Tuning the change in volume per atom of K3ICl2 (P-6m2) by pressure

For K3ICl2 (P-6m2), we search for the pressure that gives a change in volume per atom of -8.0 % within 0.6 %. The runs use LDA in VASP. Calculations are available only at 2, 4, 6 and 8 GPa.

The first run, at 6 GPa, gives -17.2 %. Too low so far. With one run, the way is unclear. We test 8 GPa, which gives -20.4 %.

A linear estimate from the last two runs gives about 0.2 GPa. We run at 2 GPa, the closest setting, and obtain -7.8 %. The tolerance is met, and the search ends here.